Screening crystals that contain molybdenum for a target bulk modulus

Using r2SCAN in the unnamed code, we calculate the bulk modulus of 10 crystals that contain molybdenum in sequence until one reaches 311.63 GPa within 6.00 GPa. Previous calculations provide the following values of volume per atom for the candidates:

```
candidate  structure  volume per atom (Å³)
PtWMo2        P4/mmm                  15.4
NbMo3           P2/m                  16.1
Mo2SiP         P-6m2                  14.6
TiMoC2        P4/mmm                  10.2
CoRuMo2       P4/mmm                  13.6
CuIrWMo         Pmm2                  14.3
WMoC          I4_1md                  12.3
Ti3Al2Mo3        R32                  15.7
MoSn2         P6_222                  19.5
Ta2MoN3        P-6m2                  10.6
```

For crystals that contain molybdenum, a lower bulk modulus has mostly been found together with a larger volume per atom, and the selection relies on this.

We start with CoRuMo2, which gives 284.48 GPa. Since the value lies below the target, we choose WMoC, a crystal with a smaller volume per atom (12.3 Å³). It returns 314.39 GPa. This is the crystal sought, and the search ends after two runs.